The aim is the biaxial strain in the (001) plane that brings the mean nearest-neighbour distance of SiGeSn2 (P-4m2) to 2.69 Å within 0.01 Å. The calculations use PBE in GPAW 26.7.0. Calculations are available only at 0, +1.2, +2.4 and +3.6 %.

The first run, at +2.4 %, gives 2.67 Å.

The value so far is too low. Since stretching a crystal usually moves its atoms apart, the next run used +3.6 %, which gave 2.69 Å. This value falls within the tolerance, and no further runs are needed.